Question: which of 14 crystals of three elements has a density of 3.1 g/cm³, within 0.2 g/cm³? The density is calculated with PET-OMat-S in UPET, one candidate at a time.

Known beforehand is the mean atomic mass of every candidate:

| candidate | structure | mean atomic mass (u) |
|---|---|---|
| GePb3C2 | P3m1 | 119.71 |
| Fe7NiB4 | Amm2 | 41.07 |
| La2In8Rh | P4/mmm | 118.12 |
| Zr3BiN | Cmcm | 99.33 |
| Sc3B5N8 | C2 | 18.81 |
| MoSn3O8 | Immm | 48.34 |
| Mn2Fe9Co | P-6m2 | 55.95 |
| In4AgAu | P4/mmm | 127.35 |
| AlAgSe2 | Amm2 | 73.20 |
| Ni2PdPt | I-4m2 | 104.72 |
| YTiO3 | P3m1 | 36.95 |
| Ca3Y3Sn2 | Pmmm | 78.05 |
| V3CrO8 | C2/m | 27.73 |
| NbMnAs2 | P-3m1 | 74.42 |

In earlier results for crystals of three elements, mean atomic masses and densities mostly rise together. A higher mean atomic mass thus suggests a higher density.

1. The search starts with GePb3C2, which gives 8.5 g/cm³.
2. To lower the result, the next crystal has a lower mean atomic mass: MoSn3O8, 48.34 u, giving 6.5 g/cm³.
3. The result is above the target. A lower mean atomic mass is needed, so Sc3B5N8 (18.81 u) comes next and gives 3.1 g/cm³.

This crystal meets the target 3.1 g/cm³, and the search ends.